Using Quantum ESPRESSO and PBEsol, we look for the biaxial strain in the (0001) plane at which the calculated mean nearest-neighbour distance of MgCdTeS (P3m1) equals 2.5329 Å, allowing a deviation of 0.0010 Å. The calculations in this exercise can only be run at the following settings: -3.6, -2.4, -1.2 and 0 %.

Our first run is at -3.6 %, and it comes out at 2.5261 Å.
Since the value is too low and stretching a crystal usually moves its atoms apart, there is no need to test settings on the other side. The next run, at -1.2 %, produces 2.5406 Å.
Fitting a straight line through the last two runs, we expect the target at about -2.5 %, so the next run is at -2.4 %, the nearest possible setting. It gives 2.5332 Å.
At -2.4 % the result of 2.5332 Å lies within the tolerance, and after three runs the search is complete.